We want the density of BN (P-6m2) to come to 2.52 g/cm³, within 0.01 g/cm³, and ask which biaxial strain in the (0001) plane achieves this. The answer comes from LDA calculations in CP2K 2026.2. We can carry out runs at -3, -1.5, 0, +1.5 and +3 % and at no other settings.

Our first calculation is made at -1.5 %. It gives 2.44 g/cm³.

So far the value is too low. Physics gives a clear hint here: stretching a crystal usually lowers its density. Following that hint, we move to -3 % and obtain 2.52 g/cm³. The search is finished, since this value is close enough to 2.52 g/cm³. It took two runs.